The aim here is to find which of 11 point defects in crystals that contain nitrogen has a defect formation energy of 1.90 eV within 0.30 eV, calculating the defect formation energy with PBE in VASP for one candidate at a time.

Known from earlier work, the outward shift of the neighbours of each candidate appears in the table below.

| candidate | crystal structure | defect | mean outward shift of neighbours (Å) |
|---|---|---|---|
| AlGaInN3 | P3m1 | Ga-on-Al antisite (site 1 of 2), cell of 36 atoms | 0.06 |
| Ti2N | P4_2/mnm | Ti vacancy, cell of 23 atoms | 0.03 |
| AlBN2 | R3m | N vacancy (next to 1 Al and 3 B), cell of 27 atoms | 0.23 |
| WN | WC type | W vacancy, cell of 35 atoms | 0.05 |
| Si2GeN4 | P2_1/m | Ge-on-Si antisite (site 2 of 2), cell of 28 atoms | 0.08 |
| SiGeSnN4 | Pm | Si-on-Ge antisite (site 2 of 2), cell of 28 atoms | -0.09 |
| TaNbN2 | Cm | Ta vacancy (site 1 of 2), cell of 23 atoms | 0.14 |
| Sc3AlIn2N6 | P3m1 | N vacancy (site 4 of 6), cell of 35 atoms | 0.13 |
| GaB5PN5 | P3m1 | N-on-P antisite, cell of 48 atoms | -0.19 |
| Zr2HfN3 | P-3m1 | N vacancy (site 2 of 4), cell of 35 atoms | 0.04 |
| Al5GaN6 | Cm | Al vacancy (site 2 of 5), cell of 35 atoms | 0.21 |

For point defects in crystals that contain nitrogen, previous results indicate that the defect formation energy is mostly higher when the outward shift of the neighbours is larger, and the search made use of this.

Starting with the Al vacancy in Al5GaN6, the calculation yields 9.07 eV.

The value is too high, which points to a crystal with a smaller outward shift of the neighbours, and the Si-on-Ge antisite in SiGeSnN4, whose outward shift of the neighbours is -0.09 Å, yields -2.33 eV.

A linear estimate based on the last two results suggests an outward shift of the neighbours of about 0.02 Å. The nearest remaining candidate is the Ti vacancy in Ti2N, at 0.03 Å, with a result of 1.67 eV.

The value is close enough to 1.90 eV to identify this crystal as the one sought, after three runs.